## Finding a wanted effective electron mass within crystals of 5 elements

Among 11 crystals of 5 elements, one with an effective electron mass of 0.569 mₑ, within 0.010 mₑ, was sought. Candidates were calculated one after another with LDA in SIESTA. Structure relaxation had been done earlier with r2SCAN. Each candidate's band gap, as obtained in earlier calculations, is given in the following table.

```
candidate       structure  band gap (eV)
KNaLi6Pb2O8            P1          1.555
Y2Sc4AlGaN8            P1          0.427
Mg2Ag4GeSnSe8          C2          0.319
BaSrHfSnO6           R-3m          2.764
NaGaHg2Se3S            Cm          0.414
YSc2AlInN5           Imm2          0.642
BaSrHfSnO6          F-43m          3.849
BaSrHfSnO6           Pmmm          3.237
Al3InCu2Au2Te8         C2          0.484
GaInH6N2F6             Cm          4.661
CsRbAgBiCl6         F-43m          1.629
```

Earlier data on crystals of 5 elements linked a larger band gap with a larger effective electron mass in most cases. This relation, limited to crystals of 5 elements, directed the search.

Candidate 1, CsRbAgBiCl6, gave an effective electron mass of 0.352 mₑ. Since the value fell short of the target, BaSrHfSnO6 (F-43m) was chosen for its larger band gap of 3.849 eV. Its result was 0.351 mₑ. BaSrHfSnO6 (F-43m) did not follow the rule of thumb: its result moved away from the target. Factors besides the band gap played a part, and further candidates were calculated. Since the value fell short of the target, GaInH6N2F6 was chosen for its larger band gap of 4.661 eV. Its result was 0.564 mₑ. This was the crystal sought, and the search for 0.569 mₑ ended after three runs.